Here the question is which crystal among 10 crystals of space group R-3m reaches a band gap of 1.865 eV, within 0.400 eV. We calculate the band gap candidate by candidate with GLLB-SC in GPAW. All calculations start from structures that were relaxed with PBE in a previous step.

The following table shows the known mean atomic mass of all candidates.

```
candidate,mean atomic mass (u)
RbNaF2,36.6
AgBiS2,95.2
KLi6BiO6,27.6
CsNaF2,48.5
Ti2O3,28.7
Cs2O,93.9
SnPbCl4,78.0
KBiS2,78.0
KNaF2,25.0
PtPbBr6,110.2
```

The choice of candidates is guided by earlier results for crystals of space group R-3m, in which a higher mean atomic mass mostly comes with a smaller band gap. We start with CsNaF2, whose band gap comes out as 10.874 eV. Since we are above the target, the next candidate should have a higher mean atomic mass. We choose PtPbBr6, whose mean atomic mass is 110.2 u, and get 1.945 eV. With this result the search is over, because this crystal is the one being sought.